This memo reports a search among 11 crystals that contain niobium for one with a formation energy of −0.418 eV/atom, to within 0.090 eV/atom. Candidates are calculated one after another with r2SCAN using VASP. Below are the candidates with their mean nearest-neighbour distance, obtained in earlier calculations.

| candidate | structure | mean nearest-neighbour distance (Å) |
|---|---|---|
| Ti2Nb3Si3 | P6_3/mcm | 2.60 |
| TaNb3Sb2As2 | Pmm2 | 2.68 |
| Hf2Ti2NbC5 | Imm2 | 2.21 |
| TaNbMo2P4 | Pmm2 | 2.49 |
| ZrNb2Pb3O9 | P4/mmm | 2.20 |
| Zr2Hf2TaNbN6 | Amm2 | 2.20 |
| NaNb2AgO6 | R3 | 1.99 |
| Nb2AlC | R-3m | 2.36 |
| NbW2Mo | P4mm | 2.75 |
| ZrNb2 | cubic Laves | 2.93 |
| Ta5NbRu6 | C2/m | 2.70 |

Guided by earlier results for crystals that contain niobium, where a larger mean nearest-neighbour distance mostly came with a higher formation energy, the search picks candidates accordingly.

Run 1: ZrNb2, with 0.050 eV/atom. The value is above target. A smaller mean nearest-neighbour distance should help, so NbW2Mo (mean nearest-neighbour distance 2.75 Å) was run next and gives −0.055 eV/atom. Too high. Moving to a smaller mean nearest-neighbour distance, the next candidate is Ti2Nb3Si3 (2.60 Å), which gives −0.712 eV/atom. On a linear estimate, the target corresponds to a mean nearest-neighbour distance of about 2.67 Å. Running TaNb3Sb2As2, the closest remaining candidate at 2.68 Å, gives −0.424 eV/atom. The crystal meets the requirement, so no further candidates are checked. Total: four runs.